Finding a target density of states near the Fermi level among films that contain tungsten

Among 12 films that contain tungsten, we want one whose density of states near the Fermi level is 0.98 states/eV per atom, within 0.03 states/eV per atom. The density of states near the Fermi level comes from PBE calculations in the unnamed plane-wave code, one crystal at a time. Earlier calculations give the mean nearest-neighbour distance of each candidate. The table lists them.

\begin{tabular}{lrrr}
\hline
candidate & crystal structure & film & mean nearest-neighbour distance (Å) \\
\hline
ZrWSi2Ge2(010) & Amm2 & 7.1 Å & 2.609 \\
WMoSi2Ge2(010) & Amm2 & 4.6 Å & 2.548 \\
TiW2(100) & C2/m & 11.8 Å & 2.668 \\
W2MoSi6(010) & Fmmm & 7.9 Å & 2.549 \\
Ni3W2Si(10-10) & P6\_3/mmc & 4.1 Å & 2.361 \\
WMo(010) & Cmmm & 6.7 Å & 2.689 \\
Zr3PtRuW2Si2(010) & – & 12 Å, Pt at the surface & 2.595 \\
WO2(100) & rutile & 12.5 Å & 1.944 \\
W3PC2(11-20) & – & 9 Å, P at the surface & 2.112 \\
AlWMo2N4(010) & Cm & 7.7 Å & 1.924 \\
Mn2WB4(010) & Immm & 7.7 Å & 1.952 \\
Pt3W(100) & I4/mmm & 3.9 Å & 2.604 \\
\hline
\end{tabular}

Among films that contain tungsten, the density of states near the Fermi level is mostly higher where the mean nearest-neighbour distance is larger. This is known from earlier results. We choose candidates with it in mind.

Candidate 1 is ZrWSi2Ge2(010). We get a density of states near the Fermi level of 0.69 states/eV per atom. The result is too low, so we go to a larger mean nearest-neighbour distance. The next candidate is WMo(010) (mean nearest-neighbour distance 2.689 Å). We get 0.96 states/eV per atom. The search ends here, after two runs. This is the crystal we looked for.